Among films that contain silver, a crystal with a given work function

To find which of 12 films that contain silver reaches a work function of 4.603 eV within 0.050 eV, calculations with PBEsol in VASP 6.6.1 are made candidate by candidate.

The table below summarises the mean nearest-neighbour distance of the candidates, known from earlier calculations.

| candidate | crystal structure | film | mean nearest-neighbour distance (Å) |
|---|---|---|---|
| Ti2Ag2SiGe(100) | Pmn2_1 | 5.7 Å | 2.546 |
| In3Ag2(110) | – | 13 Å, Ag at the surface | 2.876 |
| Mg2Cd3Ag3(111) | – | 9 Å, Cd at the surface | 2.860 |
| MgAl2AgAu2(11-20) | P-3m1 | 9.0 Å | 2.683 |
| Ag3Pd(11-20) | P-6m2 | 7.0 Å | 2.729 |
| Ag3Sn(100) | – | 7 Å, Ag at the surface | 2.912 |
| Ag3NO2(101) | – | 8 Å, N at the surface | 2.040 |
| InAg9Sn2(10-10) | – | 8 Å, Sn at the surface | 2.827 |
| CoAg(11-20) | R-3m | 5.3 Å | 2.429 |
| BaAgF6(11-20) | R-3m | 3.8 Å | 2.074 |
| AgAu2Sn(11-20) | P-6m2 | 6.3 Å | 2.738 |
| Ti3Ag(0001) | P6_3/mmc | 7.2 Å | 2.782 |

Earlier results for films that contain silver show that those with a larger mean nearest-neighbour distance mostly have a smaller work function, which guides the choice among these candidates. To begin with, Ag3Pd(11-20) is calculated and yields 4.462 eV. The value falls short, so the choice falls on a smaller mean nearest-neighbour distance: MgAl2AgAu2(11-20) (2.683 Å) yields 4.576 eV. Since this is within the tolerance of the target value, this crystal is the one that was looked for, found after two runs.